Target: a bulk modulus of 42.8 GPa, within 1.0 GPa. Candidates: 11 crystals of space group P3m1 that contain sulfur. Method: optB88-vdW in CP2K 2026.2, one calculation at a time.

From earlier calculations, the formation energy is known for every candidate. It is listed below.

| candidate | formation energy (eV/atom) |
|---|---|
| Pt4Se5S3 | -0.428 |
| WSnSe2S2 | -0.339 |
| NbWSe2S2 | -0.936 |
| BaTiS3 | -1.596 |
| WMoSe2S2 | -0.840 |
| TiSeS | -1.390 |
| SiSeS | -0.445 |
| Sn3Se5S | -0.319 |
| SnSeS | -0.372 |
| Mo2SeS3 | -0.994 |
| BaZrS3 | -1.871 |

Earlier results for crystals of space group P3m1 that contain sulfur show a trend. Those with a higher formation energy mostly have a lower bulk modulus. This guides the choice.

First candidate: BaTiS3, giving 62.0 GPa. The result is above the target. So the next pick is SiSeS, with a higher formation energy of -0.445 eV/atom. It gives 43.3 GPa. That is close enough to 42.8 GPa. This crystal is the answer.